Adjustment of the work function of PdF2 (P4_2/mnm) by variation of the thickness of a film with (100) faces

The work function of PdF2 (P4_2/mnm) is to be brought to 6.53 eV, within 0.01 eV, by choice of the thickness of a film with (100) faces. Runs at several settings are calculated with PBEsol in Quantum ESPRESSO. No settings other than 4.8, 7.2, 9.6 and 12 Å are accessible for the runs.

The search is started at 7.2 Å, where 6.62 eV results. This lies above the target. To see which way to go, a second run is made at 12 Å, which gives 6.72 eV. Going this way led away from the target, so 4.8 Å is calculated instead, with 6.53 eV as the result. With this, the target of 6.53 eV is met within the tolerance, and the search is ended.